Sought here is the biaxial strain in the (010) plane that gives Al2GaInN4 (Pm) a volume per atom of 11.66 Å³ within 0.04 Å³. The values come from PBEsol in VASP. Runs are possible only at -2.4, -1.2, 0, +1.2 and +2.4 %.

With 0 % as the starting point, the value is 11.87 Å³.

So far the result is too high. Because stretching a crystal usually gives it more volume, the search turns to -1.2 %. The run there gives 11.69 Å³. This falls within the tolerance, so the search for 11.66 Å³ ends with two runs.